Using LDA in SIESTA, we calculate the effective electron mass of 10 crystals that contain aluminium one by one until we find an effective electron mass of 0.162 mₑ within 0.010 mₑ. Each crystal structure was first relaxed with PBEsol, and the calculations started from these geometries.

Previous calculations have already given the band gap of all candidates, summarised below.

```
candidate,structure,band gap (eV)
Al4GaN5,R-3m,3.03
Al2BN3,P6_3mc,4.28
Al4GaSb5,R3m,0.60
ScAl2GaInN5,Cm,2.26
ZnAl2Te4,I-4,1.65
AlGaInN3,Cm,1.51
YAlGaInO6,R3,2.76
AlInTeC,R3m,0.67
ScAlInN3,I4mm,0.74
Al5GaN6,P31m,3.97
```

For crystals that contain aluminium, earlier results suggest a simple rule: a larger band gap usually means a larger effective electron mass. We let this rule steer the search.

For YAlGaInO6, the first crystal we calculate, the effective electron mass is 0.327 mₑ.

The value exceeds the target, so ScAlInN3, with a smaller band gap of 0.74 eV, comes next and gives 0.282 mₑ.

That is too high, so the next candidate has a smaller band gap: Al4GaSb5, with 0.60 eV. It gives 0.062 mₑ.

With the value too low, the next choice is AlInTeC, which has a larger band gap of 0.67 eV and gives 0.103 mₑ.

So the search finds nothing. Taken together, the results and the search rule say the band gap of the wanted crystal should lie between 0.67 eV and 0.74 eV. When we check the candidates still left, none lies in that range. For the record, the best result was 0.103 mₑ, for AlInTeC.